### Dependence of the density of Sr2CeSnO6 (P4/mmm) on pressure

This section determines the pressure at which the density of Sr2CeSnO6 (P4/mmm) reaches 5.963 g/cm³, within 0.020 g/cm³, using PBEsol calculations in GPAW 26.7.0. Runs can be carried out at 0, 3, 6 and 9 GPa, and at no other setting.

Starting at 0 GPa, the calculation returns 5.834 g/cm³.

The value obtained so far is too low. Since pressure raises the density, the next run uses 3 GPa, which gives 5.956 g/cm³.

This is within the tolerance, and the search ends after two runs.